At which biaxial strain in the (001) plane does the band gap of SiGeO4 (Cmmm) equal 2.54 eV, within 0.02 eV? PBE calculations in FLEUR are used to answer this. Runs are available at -1.5, -0.75, 0, +0.75 and +1.5 % and at no intermediate or further settings.

The first calculation is done at 0 % and gives 2.62 eV. The first value exceeds the target. To find which way to go, +0.75 % is tried next, which gives 2.54 eV. This is within the tolerance, so the search ends after two runs.